**Tuning the volume per atom of ZrO2 (P2_1/c) by biaxial strain in the (010) plane**

Target: a volume per atom of 10.957 Å³ for ZrO2 (P2_1/c), within 0.020 Å³. Variable: biaxial strain in the (010) plane. Method: LDA in GPAW 26.7.0. The set of possible settings is fixed. It consists of -2.25, -1.5, -0.75 and 0 %.

The search begins at 0 %, with a result of 11.215 Å³.

Because stretching a crystal usually gives it more volume and the current value is too high, the next setting to try is -1.5 %. This yields 11.001 Å³.

The step was in the right direction. It was too small. At -2.25 % the value is 10.890 Å³.

Neighbouring settings -2.25 % and -1.5 % bracket the target 10.957 Å³. Both results miss the tolerance. So no available setting works. The nearest result belongs to -1.5 %: 11.001 Å³. Interpolating linearly gives about -1.80 %.